**Tuning the mean nearest-neighbour distance of GaInSb2 (P3m1) by strain along [1-100] under uniaxial stress**

Question: at which strain along [1-100] under uniaxial stress does the mean nearest-neighbour distance of GaInSb2 (P3m1) reach 2.704 Å, within 0.001 Å? Calculations with PET-OMAD-S in UPET answer it. Runs can be made only at -3, -1.5, 0, +1.5 and +3 %. Settings in between cannot be run.

The search begins at 0 %, with a result of 2.698 Å. Because stretching a crystal usually moves its atoms apart and the current value is too low, the next setting to try is +3 %. This yields 2.704 Å. The result is close enough to the target 2.704 Å. No further run is needed.